From 8 crystals of space group Cm, a crystal is to be identified whose minimum direct gap is 1.291 eV, within 0.080 eV. The minimum direct gap is obtained one candidate at a time from PBEsol calculations in Quantum ESPRESSO 7.5. The geometries used here come from a relaxation carried out beforehand with r2SCAN.

Already known for all candidates is the mean atomic mass, listed in the table below.

| candidate | mean atomic mass (u) |
|---|---|
| Sc2Ge2Te3S2 | 75.8 |
| HgPb3Se2S2 | 130.5 |
| Ta2O5 | 63.1 |
| NbVO5 | 32.0 |
| Zn2CdHgS4 | 71.5 |
| Mg3HgSe2S2 | 61.9 |
| V2O5 | 26.0 |
| Nb2O5 | 38.0 |

Among crystals of space group Cm, the minimum direct gap has in earlier results mostly fallen as the mean atomic mass rises, and the search is guided accordingly.

1. The search begins with Sc2Ge2Te3S2. Its minimum direct gap is calculated to be 0.642 eV.
2. The value is too low. Taking Mg3HgSe2S2 next, whose mean atomic mass is 61.9 u and thus lower, gives 1.238 eV.

This crystal therefore satisfies the condition, and the search ends after two runs.